### Adjusting the biaxial strain in the (11-20) plane to set the volume per atom of BN (wurtzite)

We sought the biaxial strain in the (11-20) plane at which BN (wurtzite) had a volume per atom of 6.149 Å³, within 0.020 Å³, and answered the question with PBE in Quantum ESPRESSO. Calculations could be performed at -1.6, -0.8, 0, +0.8 and +1.6 %, and at these settings alone.

A first run was made at 0 %. It gave 5.962 Å³.

The current result was too low. As stretching a crystal usually gives it more volume, the setting was moved to +1.6 %, where the value came out at 6.137 Å³.

The run at +1.6 %, with 6.137 Å³, met the target. In all, two runs had been made.